This section looks for the biaxial strain in the (001) plane at which Ca3BN3 (P4/mmm) has an elastic constant C12 of 63 GPa. A deviation of 2 GPa is allowed. The calculations use PBEsol in Quantum ESPRESSO. We were limited to runs at -3.6, -2.4, -1.2 and 0 %.

The search begins at −1.2 %. Here the result is 50 GPa. The result is below the target. With only one run, the direction is not yet known. A second run at 0 % gives 40 GPa. A linear estimate from the last two runs puts the target near −2.8 %. The closest setting I can use is −2.4 %. The result there is 62 GPa. This result is within the tolerance of the target. The search ends here.